# Crystals that contain hafnium screened for a target volume per atom

Which of 11 crystals that contain hafnium has a volume per atom of 12.23 Å³, within 0.20 Å³? The volume per atom is calculated for one candidate at a time, with r2SCAN in the unnamed code.

The table below lists the candidates together with their mean atomic mass, which is already known.

```
candidate             mean atomic mass (u)
Hf2Ti5NbSi8 (Pmm2)                   57.12
ZrHf2SnPb4O12 (Amm2)                 79.39
Hf2Ta3C5 (Immm)                      95.99
Sr2HfPbO6 (Fm-3m)                    65.69
HfSn3O8 (Cmmm)                       55.22
Hf3TaSiC (Aem2)                     126.09
HfTiPb2N4 (Pmc2_1)                   87.10
Hf2CO (P-3m1)                        96.25
Hf2GaC (R-3m)                       109.68
Hf6Ta (I4/mmm)                      178.84
ZrHfSiGeO8 (I-4)                     41.54
```

For crystals that contain hafnium, earlier results indicate that a higher mean atomic mass mostly goes with a larger volume per atom, and the choice of candidates is guided by this.

Starting with HfTiPb2N4, the volume per atom is found to be 16.99 Å³. The value is above the target, which points to a lower mean atomic mass. Accordingly, ZrHfSiGeO8 (mean atomic mass 41.54 u) is calculated and gives 10.10 Å³. A straight line through the last two results puts the target at a mean atomic mass of about 55.62 u. Of the remaining candidates, HfSn3O8 comes nearest (55.22 u), and it gives 12.23 Å³. With this value the target of 12.23 Å³ is met within the tolerance, and this crystal is taken as the one sought.